**The volume per atom of crystals that contain lanthanum: locating a chosen value**

One at a time, 13 crystals that contain lanthanum are calculated with SevenNet-l3i5 in SevenNet 0.13.0 until one shows a volume per atom of 13.82 Å³, within 0.60 Å³.

Already known for each candidate is the mean atomic mass, given in the following table.

```
candidate  structure  mean atomic mass (u)
Ba2LaTaO6        R-3                    69
La2MgO4       I4/mmm                    52
LaLuSc2O6      I-42m                    50
LaPd2Si2      I4/mmm                    82
La2ScTiO6        R-3                    47
LaAgSb2       P4/nmm                   123
La2MgSiO6        R-3                    43
Ca3La3Pb2       R-3m                   119
LaSn2PbO6        R32                    68
La2Ti2O7      Cmc2_1                    44
La2ScAlO6      Fm-3m                    45
LaYO3            R32                    55
LaTaSe2O2       R-3m                    85
```

Since earlier results for crystals that contain lanthanum show a higher mean atomic mass mostly going with a larger volume per atom, the candidates are chosen accordingly.

The first candidate is LaTaSe2O2, and its volume per atom comes out as 18.96 Å³.

With the result above the target, Ba2LaTaO6 is chosen for its lower mean atomic mass of 69 u. It gives 16.60 Å³.

Taking a straight line through the last two results, a mean atomic mass of about 50 u should meet the target. This makes LaLuSc2O6, at 50 u, the next choice, and it gives 12.85 Å³.

By a linear estimate from the last two results, the target corresponds to a mean atomic mass of about 55 u. The closest remaining candidate, LaYO3 at 55 u, gives 16.34 Å³.

Linear estimation from the last two results suggests a mean atomic mass of about 51 u. Nearest among those left is La2MgO4, with 52 u, which gives 13.81 Å³.

The crystal thus meets the target within the tolerance, and the search ended.